I looked for the biaxial strain in the (11-20) plane at which the volume per atom of Fe2Ni5 (R-3m) hits 10.52 Å³ (tolerance 0.02 Å³), using PBEsol in the unnamed plane-wave code. Runs are only available at -0.75, 0, +0.75 and +1.5 %.

First run at 0 %, result 10.60 Å³. So far the result is too high. Because stretching a crystal usually gives it more volume, the setting moves to −0.75 %, which gives 10.51 Å³. This hits the target: 10.51 Å³ at −0.75 %, after two runs in total. Between the runs, exactly 10.52 Å³ corresponds to about −0.667 % by interpolation.